Among 8 crystals of space group Imm2, we look for one with a mean nearest-neighbour distance of 2.2281 Å, within 0.0200 Å. Each candidate is calculated in turn with PW91 in VASP. For every candidate, the mean atomic mass is known in advance:

```
candidate,mean atomic mass (u)
K2TaNbO6,44.80
AlGa2P2N,40.40
CoNiPtSi6,53.47
Al2GaSb2As,73.69
ScNbFe2Mo2,73.58
AlGa2As2N,55.05
NaLiC2,13.49
Sc2Al2InN5,32.87
```

Within crystals of space group Imm2, earlier results link a higher mean atomic mass to a larger mean nearest-neighbour distance in most cases. This points the search to the next candidate.

1. For K2TaNbO6, calculated first, the result is 2.1177 Å.
2. To raise the result, we choose AlGa2As2N, whose mean atomic mass of 55.05 u is higher. The calculation gives 2.2416 Å.

That settles the search: this crystal is the one wanted.